For RuPbO3 (cubic perovskite), the pressure is sought at which the change in volume per atom equals -5.38 % within a tolerance of 0.20 %. The calculations are done with PBE in GPAW 26.7.0. The settings for which runs can be made are limited to 2.5, 5, 7.5 and 10 GPa. Values between or beyond these cannot be calculated.

The first run, at 5 GPa, gives -2.86 %. The result lies above the target, and one run alone does not indicate the direction of change. A second run at 2.5 GPa gives -1.50 %.

Drawing a straight line through the last two points puts the target near 9.6 GPa. The next run is therefore made at 10 GPa, the nearest available setting, and gives -5.36 %. This is within the tolerance, and the search ends here.